### Search over strain along [001] under uniaxial stress for a wanted mean nearest-neighbour distance of Sr2TiSnO6 (I4/m)

Calculations with PBEsol in VASP were used to find the strain along [001] under uniaxial stress at which Sr2TiSnO6 (I4/m) has a mean nearest-neighbour distance of 2.0935 Å, within 0.0004 Å. No runs can be made at settings other than -0.75, 0, +0.75 and +1.5 %.

A first run was made at +1.5 % and gave 2.0956 Å. So far the value is too high. The next setting, 0 %, was picked on the side indicated by the fact that stretching a crystal usually moves its atoms apart, and it gave 2.0918 Å. The last two runs, joined by a straight line, reach the target at about +0.67 %. The run at +0.75 %, the nearest available setting, gave 2.0936 Å. This agrees with the target of 2.0935 Å within the tolerance. In total, three runs were made.